### Crystals of space group Cmmm: locating a crystal with a chosen mean nearest-neighbour distance

This search covers 12 crystals of space group Cmmm. We seek a mean nearest-neighbour distance of 2.6191 Å within 0.0200 Å. Each candidate is calculated in turn with PBE in VASP. We already know the mean atomic mass of all candidates. The table shows it.

| candidate | mean atomic mass (u) |
|---|---|
| CuRh | 83.2 |
| GdGa2Cu | 90.1 |
| Al8Cu6IrRu | 55.7 |
| Mn2Hg2N | 105.0 |
| Hf3TiO8 | 59.3 |
| Sr4RuMoO8 | 48.2 |
| HfTa2NbC4 | 85.2 |
| BaMn2O3 | 49.2 |
| NbV3C4 | 36.7 |
| Ta4CN3 | 97.2 |
| CrCdO2 | 49.1 |
| NiCu7 | 62.9 |

In earlier results for crystals of space group Cmmm, a larger mean nearest-neighbour distance mostly comes with a higher mean atomic mass. Candidates are chosen with this in mind.

1. For NbV3C4, the first candidate, the mean nearest-neighbour distance is 2.1011 Å.
2. Since this is too low, a crystal with a higher mean atomic mass is taken next: GdGa2Cu, with a mean atomic mass of 90.1 u, which gives 2.6128 Å.

This crystal matches the target of 2.6191 Å. No further candidates are needed.